**Search among crystals that contain zinc for a given band gap**

Task: among 8 crystals that contain zinc, find one with a band gap of 1.63 eV ± 0.10 eV. Candidates are calculated one by one with PBEsol in Quantum ESPRESSO 7.5. Earlier calculations give the mean nearest-neighbour distance of all candidates. They are collected in the following table.

```
candidate	mean nearest-neighbour distance (Å)
MgZn2Se3 (I-4m2)	2.4647
Zr2ZnCuSi4 (P-4m2)	2.5673
Zn5CdTe6 (P31m)	2.6400
MgZnGa4O8 (F-43m)	1.9775
MgZn2S3 (I-4m2)	2.3441
ZnCd2Pd (Pmm2)	2.7687
ZnPt (WC type)	2.6236
Y2ZnRh (P4/mmm)	2.9670
```

The selection was guided by earlier results for crystals that contain zinc, according to which those with a larger mean nearest-neighbour distance mostly have a smaller band gap. The search begins with Zr2ZnCuSi4, which gives 0.00 eV. Too low. Next is MgZn2S3, whose mean nearest-neighbour distance is smaller (2.3441 Å). Result: 2.40 eV. The target corresponds, by a straight line through the two latest results, to a mean nearest-neighbour distance of about 2.4157 Å. MgZn2Se3 is closest at 2.4647 Å. It gives 1.58 eV. The crystal sought is therefore this one. No further candidates were examined.